Adjusting the biaxial strain in the plane normal to [111] until SrTe (rock salt) has the required shortest interatomic distance

I looked for the biaxial strain in the plane normal to [111] at which the shortest interatomic distance of SrTe (rock salt) hits 3.353 Å (tolerance 0.002 Å), using PBE in the unnamed plane-wave code. Runs are only available at -2.5, -1.25, -0.83, -0.42, 0, +0.42, +0.83, +1.25, +1.67 and +2.5 %.

The first run, at +1.67 %, gives 3.381 Å. Stretching a crystal usually moves its atoms apart. With the current value too high, that points to +1.25 %, and the run there gives 3.375 Å. The last two runs, joined by a straight line, put the target near −0.29 %. The closest available, −0.42 %, gives 3.354 Å. That is close enough, so the search stops after three runs.